Question: at which thickness of a film with (11-20) faces does the mean nearest-neighbour distance of MoN (WC type) reach 2.131 Å, within 0.003 Å? Answered by calculations with r2SCAN in the unnamed plane-wave code. The calculations can be done at 4.3, 7.1, 10 and 12.8 Å and at no other settings.

Initial setting 4.3 Å. Result: 2.088 Å. The starting setting was the end of the available range, and its value was too low. The search can move in one direction only. Next: 10 Å, giving 2.130 Å. That meets the target 2.131 Å within tolerance. Search stopped after two runs.